## The volume per atom of crystals that contain tin and a search for a set value

The task is to find which of 11 crystals that contain tin has a volume per atom of 25.592 Å³, to within 0.600 Å³. We work through the candidates one by one. The calculations use rev-vdW-DF2 in VASP.

For each candidate, the mean atomic mass is known in advance. The values are listed here.

\begin{tabular}{lr}
\hline
candidate & mean atomic mass (u) \\
\hline
Si3GeSn2C4 (P3m1) & 44 \\
ZrSi2SnC2 (P3m1) & 48 \\
WSnTe4 (P-6m2) & 135 \\
Zr2WSnTe8 (P3m1) & 125 \\
PbSnS2 (Cm) & 98 \\
CaSnI2F2 (P4mm) & 75 \\
SnPb3S4 (P4mm) & 109 \\
MgCuSn2H6 (Amm2) & 33 \\
Ti2Sn3Se5S5 (P3m1) & 67 \\
Si5SnPbC5 (P3m1) & 44 \\
ReSnTe2S2 (Pmn2\_1) & 104 \\
\hline
\end{tabular}

I used a trend from earlier results for crystals that contain tin. In these, a higher mean atomic mass mostly comes with a larger volume per atom. For Si3GeSn2C4, the first candidate, we get 14.604 Å³. That value is too low. We move to a higher mean atomic mass and take SnPb3S4, whose mean atomic mass is 109 u. The result is 25.656 Å³. This result is within the tolerance, so the search is over. This is the crystal we wanted.